For GaIn4Sb2As3 (Cm), we search for the biaxial strain in the (010) plane that gives a mean nearest-neighbour distance of 2.6079 Å within 0.0020 Å. The calculations use PBEsol in VASP. Calculations are possible at -1.6, -0.8, 0, +0.8 and +1.6 % and at no intermediate or further settings.

At -0.8 %, the first run yields 2.6013 Å. So far the result is too low, and stretching a crystal usually moves its atoms apart. The search therefore continues with 0 % and obtains 2.6124 Å. Since -0.8 % and 0 % are adjacent settings whose results lie on either side of 2.6079 Å, and neither lies within the tolerance, the search stops here. It reports 0 % as the closest, with 2.6124 Å, and estimates from a straight line that the target corresponds to about -0.32 %.